Screening crystals that contain copper by density

This search uses PBEsol in Quantum ESPRESSO to calculate the density of 12 crystals that contain copper, one at a time, until one comes to 6.7 g/cm³ within 0.3 g/cm³. Here is the mean atomic mass of every candidate, which is known beforehand.

```
candidate          mean atomic mass (u)
NiCuPtMo9 (P4mm)                   98.4
CuPt7 (Fm-3m)                     178.6
TiAlCu2 (P4mm)                     50.5
Al3InCu2 (Fmm2)                    53.8
NiCu (R-3m)                        61.1
Al2CuPt2 (P3m1)                   101.5
Ga2CuSnN4 (P-6m2)                  47.2
CoCuSn2 (P-3m1)                    90.0
NaTiCuN2 (P-4m2)                   32.5
MgCu2SiS4 (I-42m)                  38.5
Cs3CuO (P6_3/mmc)                  95.7
TlCu4S3 (P4/mmm)                   69.3
```

Earlier results for crystals that contain copper show that those with a higher mean atomic mass mostly have a higher density, which helps guide the choice.

The first candidate is MgCu2SiS4, with a density of 3.5 g/cm³.

Since the value falls short, we turn to TlCu4S3, with a higher mean atomic mass of 69.3 u. The result is 6.9 g/cm³.

That matches 6.7 g/cm³ closely enough, so this crystal is the one.